From 12 crystals that contain silicon, a crystal with a minimum direct gap of 4.7 eV, within 0.2 eV, is to be found. Candidates are calculated singly with r2SCAN in GPAW. The crystal structures were relaxed with PBEsol before these calculations.

The mean atomic mass, already known for each candidate, is listed below.

| candidate | structure | mean atomic mass (u) |
|---|---|---|
| TiSi2O6 | C222 | 22.2 |
| SiSnC2 | P6_3mc | 42.7 |
| ZnSiN2 | P3m1 | 30.4 |
| Si3CO8 | C2 | 18.7 |
| Zn2SiO4 | spinel | 31.8 |
| HfSiO4 | I4_1/amd | 45.1 |
| Ca2Si2AsP2Br3 | Cm | 51.3 |
| SiC | P3m1 | 20.0 |
| Si2GeO6 | C222 | 25.0 |
| Si4GePb | Imm2 | 65.4 |
| Si2GeSnO8 | Cmm2 | 31.3 |
| SiGe | Cc | 50.4 |

In choosing among the candidates, use is made of the observation that, for crystals that contain silicon, a higher mean atomic mass mostly goes with a smaller minimum direct gap. The first candidate is Si4GePb, with a minimum direct gap of 0.2 eV. Too low. A lower mean atomic mass is chosen next, that of Zn2SiO4 (31.8 u), which yields 3.3 eV. Since the value is too low, TiSi2O6 is calculated next for its lower mean atomic mass of 22.2 u. The result is 4.8 eV. With three runs made in total, this crystal is identified as the one sought.